Aim: find which of 11 crystals of space group I4mm reaches a volume per atom of 30.87 Å³, give or take 0.50 Å³. Method PBE, program CP2K, one crystal at a time.

For all candidates the mean atomic mass is known beforehand, as listed here:

| candidate | mean atomic mass (u) |
|---|---|
| RbKHgO2 | 71 |
| SnPb2TeS2 | 121 |
| NiPdRuSi6 | 48 |
| HfWO5 | 63 |
| HfMoO5 | 51 |
| Al3CoCu | 41 |
| CaZrCuO4 | 37 |
| Ti2GePbO6 | 47 |
| Sr3ZrTiO7 | 43 |
| Ti2NbCN2 | 38 |
| SrTi2PbO6 | 49 |

For crystals of space group I4mm, earlier results suggest that the volume per atom is mostly larger where the mean atomic mass is higher. I pick candidates on that basis.

For HfWO5, the first candidate, the volume per atom is 19.10 Å³. The result is too low. Next is SnPb2TeS2, with a mean atomic mass of 121 u, which is higher. It gives 30.90 Å³. This is the crystal I was looking for, and the search ends after two runs.